Calculations with PET-MAD-S 1.6 in UPET were used to find the biaxial strain in the (001) plane giving AlGa7Sb8 (Pmm2) a mean nearest-neighbour distance of 2.6373 Å, within 0.0010 Å. Only the settings -2.4, -1.6, -0.8 and 0 % were available for the runs.

At 0 %, the first run gave 2.6584 Å. The next setting, -1.6 %, was chosen on the side indicated by the fact that stretching a crystal usually moves its atoms apart, as the value so far was too high. It gave 2.6443 Å.

A straight line through the last two runs reached the target at about -2.39 %. The nearest setting available, -2.4 %, gave 2.6371 Å. With this the target was reached within the tolerance. The search took three runs in total.